# Search over pressure for a chosen lattice parameter a of In2PI (R3m)

At which pressure does the lattice parameter a of In2PI (R3m) come to 4.210 Å, within 0.004 Å? The search answers this with PBE+D3(BJ) calculations in VASP 6.6.1. Calculations are available only at 0, 0.5, 1 and 2 GPa.

A first calculation at 0.5 GPa yields 4.188 Å. A result that is too low calls for a change of setting. The change is chosen because pressure usually shortens the lattice parameters. 0 GPa is taken next. It yields 4.211 Å. This is within the tolerance. The search ends here.